Which of 13 crystals that contain tin has a bulk modulus of 36.59 GPa, within 1.00 GPa? The candidates were calculated one at a time with PET-MAD-S 1.6+D3(BJ) in UPET to answer this. Previous calculations supply the mean nearest-neighbour distance for all candidates, listed in the table that follows.

```
candidate      structure  mean nearest-neighbour distance (Å)
SiSnSe3S            P3m1                                2.550
GeSn2Se4S2            Cm                                2.570
HfSnI8                P2                                2.777
Sn3SeS5             P3m1                                2.589
Sn4Se3S5            P3m1                                2.620
TiSnO3              P4mm                                1.943
MgSnPbBr6           P312                                2.765
SnS2           CdI2 type                                2.570
SnSe2          CdI2 type                                2.712
Pt2SnSe4S2            C2                                2.470
CdCu4HgSn2Te8       Amm2                                2.629
GeSnSe3S              Pm                                2.572
Ba2ZrSnO6         P4/mmm                                2.239
```

The choice of candidates was guided by a trend seen earlier for crystals that contain tin: where the mean nearest-neighbour distance is larger, the bulk modulus is mostly lower.

Sn3SeS5 is taken first, and its bulk modulus comes to 39.56 GPa.

To bring the value down, the search moves to a larger mean nearest-neighbour distance and takes Sn4Se3S5 (2.620 Å), which gives 38.06 GPa.

Being too high, the result leads to SnSe2, a candidate with a larger mean nearest-neighbour distance of 2.712 Å. Its calculation gives 37.23 GPa.

This is the crystal the search was looking for, so no further candidates were examined.